What pressure gives Rb2S (antifluorite) the lattice parameter a we want?

The question here is which pressure brings the lattice parameter a of Rb2S (antifluorite) to 7.13 Å, within 0.03 Å. We answer it with PBEsol calculations in GPAW 26.7.0. Results can be obtained for 0, 2, 4 and 6 GPa and nothing in between.

To begin with, a run at 0 GPa gives 7.67 Å. Physics gives a clear hint here, since pressure usually shortens the lattice parameters. As the value so far is too high, the next step is 4 GPa, which yields 7.28 Å. Drawing a straight line through the last two results puts the target near 5.5 GPa. We take 6 GPa, the closest setting on offer, and get 7.15 Å. This is close enough to the target of 7.13 Å, and the search stops.